Matching the mean nearest-neighbour distance of W2SeS3 (single layer) to a goal through the biaxial strain in its plane

At what biaxial strain in its plane does the mean nearest-neighbour distance of W2SeS3 (single layer) come to 2.4485 Å, within 0.0020 Å? Calculations with PBE in VASP 6.6.1 answer this. The available settings are limited to 0, +0.75, +1.5 and +3 %.

At +0.75 %, the first calculation yields 2.4397 Å. Our current value is too low, and stretching a crystal usually moves its atoms apart. The search therefore moves to +3 %, which gives 2.4550 Å. A straight line through the last two runs reaches the target at about +2.04 %. The nearest setting available is +1.5 %, which gives 2.4446 Å. Here the search finds no suitable setting. Neighbours +1.5 % and +3 % give results on either side of 2.4485 Å, and both are outside the tolerance. The best we can do is +1.5 %, at 2.4446 Å. Interpolating in a straight line between the two results, the target would be reached at about +2.06 %.